The question is at which strain along [0001] under uniaxial stress the uniaxial stress of Zr3CN (R-3) reaches 4.932 GPa, within 0.500 GPa. It is answered by r2SCAN calculations in the unnamed plane-wave code. Runs can be performed at the following settings only: -1.6, -0.8, +0.8 and +1.6 %.

First, -1.6 % is tried. This gives -4.827 GPa. Because more stretching needs more tensile stress, a value that is too low indicates on which side the next setting should lie. The setting -0.8 % was taken and yielded -2.391 GPa.

Linear estimation from the last two runs points to about +1.60 %, so +1.6 % is used as the nearest setting. This yields 4.684 GPa. The target of 4.932 GPa is reached within the tolerance. No further settings were tried.